Which of 12 crystals of space group Immm has a net spin moment per atom outside the frozen 4f shells of 0.56 μB, within 0.05 μB? To find out, we calculate the net spin moment per atom outside the frozen 4f shells with PBE in VASP 6.6.1, one candidate at a time.

The following table gives, for each candidate, the volume per atom found in earlier calculations.

```
candidate     volume per atom (Å³)
Sm3Cr4Ge4                     20.2
Tb6Co2Sn                      25.4
Dy3Mn2Sn9                     25.3
DyAl6Fe6                      14.1
PrErCo2Si4                    16.9
Tb2TmAl8Co3                   17.7
LaDyCr10                      16.3
Er3Mn2Be8Rh                   13.7
Tb3Fe2Pd2Pb4                  23.0
Ho3Ga2Fe4Si2                  16.9
TbFe10Si2                     12.6
TmCr2Fe10                     12.5
```

To choose among the candidates, we relied on a trend seen in earlier results for crystals of space group Immm: a larger volume per atom mostly goes with a smaller net spin moment per atom outside the frozen 4f shells. We begin the search with Sm3Cr4Ge4 and obtain a net spin moment per atom outside the frozen 4f shells of 0.00 μB. We need to bring the value up, so the next crystal should have a smaller volume per atom. We pick LaDyCr10 (16.3 Å³) and get 0.55 μB. So this is the crystal that was sought, and the search ends at this point.